The question for this part of the work was at what pressure the Fermi velocity of Ta (bcc) comes to 6.195 ×10⁵ m/s, within 0.010 ×10⁵ m/s. We answered it with PBEsol calculations in ABINIT 10.8.3. Only the settings 0, 2, 4, 6 and 8 GPa were available for runs, and no values between them have been computed.

The first run, at 0 GPa, gave 6.118 ×10⁵ m/s. Since the first result was too low and had come from a setting at the edge of the range, every remaining candidate lay on a single side of it. The search moved to 2 GPa, and this run gave 6.189 ×10⁵ m/s. Since this is within the tolerance, the search was complete.